### A target effective hole mass sought across crystals of three elements

This record addresses the following question: which of 14 crystals of three elements has an effective hole mass of 1.36 mₑ, within 0.05 mₑ? The effective hole mass is calculated for one candidate at a time with PBE in VASP.

The table below lists, for each candidate, the band gap obtained in earlier calculations.

| candidate | structure | band gap (eV) |
|---|---|---|
| Si3SnO8 | P2/m | 2.718 |
| Al3InP4 | Cm | 1.684 |
| ZnSiO3 | Ibam | 3.407 |
| SnSiO3 | cubic perovskite | 0.792 |
| Ca2PI | R-3m | 1.689 |
| OsTeSe | Pmn2_1 | 0.656 |
| CaSO3 | Pnma | 4.393 |
| Cs3Sb2Cl9 | P321 | 2.406 |
| Mn2PI | R-3m | 0.424 |
| LiZnN | P-43m | 0.761 |
| BaCaH4 | Pmn2_1 | 2.499 |
| ZnGa2O4 | spinel | 2.291 |
| Zn2CdS3 | P3m1 | 1.395 |
| Ti5SiN8 | F-43m | 0.421 |

In earlier results for crystals of three elements, the effective hole mass was mostly larger when the band gap was larger. This tendency is used to select among the candidates.

Zn2CdS3 is taken first. Its effective hole mass comes out as 0.40 mₑ.

This result is too low. A crystal with a larger band gap is therefore next. This is ZnSiO3, with a band gap of 3.407 eV. It gives 1.62 mₑ.

The straight line through the two most recent results reaches the target at a band gap of about 2.978 eV. Si3SnO8, whose band gap of 2.718 eV is nearest, yields 1.38 mₑ.

The search therefore ends with this crystal, having required three runs in total.